# Matching a target surface energy within a set of films with (10-10) faces

Which of 12 films with (10-10) faces has a surface energy of 0.771 J/m², within 0.100 J/m²? We calculate the surface energy with PET-OMat-S in UPET, one candidate at a time. The following table shows the mean nearest-neighbour distance for all candidates, known from earlier calculations.

| candidate | crystal structure | film | mean nearest-neighbour distance (Å) |
|---|---|---|---|
| TiVC2(10-10) | R-3m | 4.3 Å | 1.9673 |
| Ir(10-10) | hcp | 14.3 Å | 2.6928 |
| NiCuSb2(10-10) | P-3m1 | 3.5 Å | 2.5548 |
| Ta2NbC3(10-10) | P-3m1 | 10.9 Å | 2.1249 |
| CdTe(10-10) | wurtzite | 16.2 Å | 2.8302 |
| ZrSiC2(10-10) | P6_3mc | 5.7 Å | 1.9127 |
| Al(10-10) | hcp | 12.4 Å | 2.7884 |
| LaCl3(10-10) | P6_3/m | 13.2 Å | 2.9346 |
| K5AuSb2(10-10) | R-3m | 6.9 Å | 3.1237 |
| Fe2Ni(10-10) | P-3m1 | 7.0 Å | 2.4066 |
| Ta2C(10-10) | CdI2 type | 13.4 Å | 2.1655 |
| HfN(10-10) | NiAs type | 10.8 Å | 2.2296 |

For films with (10-10) faces, a larger mean nearest-neighbour distance mostly goes with a lower surface energy, according to earlier results. This helps us decide which candidate to try. The first candidate is ZrSiC2(10-10), and its surface energy comes out as 1.023 J/m². Too high. Next is TiVC2(10-10), whose mean nearest-neighbour distance is larger, at 1.9673 Å. Its result is 3.590 J/m². The result for TiVC2(10-10) moved away from the target, against the rule of thumb. So the mean nearest-neighbour distance is not all that counts. We continue the search. Since we are above the target, we move to a larger mean nearest-neighbour distance and try CdTe(10-10), with a mean nearest-neighbour distance of 2.8302 Å. This gives 0.170 J/m². A straight line through the last two results puts the target at a mean nearest-neighbour distance of about 2.6786 Å. Of the remaining candidates, Ir(10-10) (2.6928 Å) comes nearest, and it gives 2.207 J/m². A linear estimate gives a mean nearest-neighbour distance of about 2.7897 Å for the target. The nearest remaining candidate is Al(10-10) (2.7884 Å), which gives 0.732 J/m². That is close enough to the target of 0.771 J/m², so the search ends with this crystal after five runs.